**Tuning the mean nearest-neighbour distance of SiGeC (Ima2) by pressure**

At which pressure does the mean nearest-neighbour distance of SiGeC (Ima2) come to 1.830 Å, within 0.002 Å? We answer this with PBEsol calculations in VASP. Calculations are available only at 0, 3, 6 and 9 GPa.

The calculation at 0 GPa, the starting point, gives 1.863 Å. The value so far is too high. Since pressure usually brings the atoms closer together, the next run used 6 GPa, which gave 1.839 Å. From the last two runs, a linear estimate puts the target at about 8.2 GPa. The closest available setting is 9 GPa, which gives 1.830 Å. With this, the search for 1.830 Å is complete after three runs.